Dependence of the density of HfPbCO (P3m1) on pressure

At which pressure does the density of HfPbCO (P3m1) equal 9.548 g/cm³, within 0.030 g/cm³? rev-vdW-DF2 calculations in CP2K 2026.2 are used to answer this. Runs are available at 0, 1.5, 3 and 6 GPa and at no intermediate or further settings.

The first run, at 0 GPa, gives 9.271 g/cm³. It is known that pressure raises the density. With the current value too low, this points to 1.5 GPa as the next setting. The run gave 9.421 g/cm³. From the last two runs, a linear estimate gives roughly 2.8 GPa. The next run is therefore at 3 GPa, the nearest possible setting, and gives 9.565 g/cm³. This is within the tolerance, so the search ends after three runs.